Here the question is at what strain along [0001] under uniaxial stress the uniaxial stress of RbCa4AsO3 (P-6m2) comes to -0.40 GPa within 0.07 GPa, and it is answered by PBE calculations run in VASP 6.6.1. Runs are restricted to -1.6, -0.8, +0.8 and +1.6 %.

Starting at +1.6 %, the calculation yields 0.67 GPa. So far the result is too high, and more stretching needs more tensile stress. The search therefore moves to -0.8 %, where the value is -0.36 GPa. This lies within the tolerance, so the search ends here.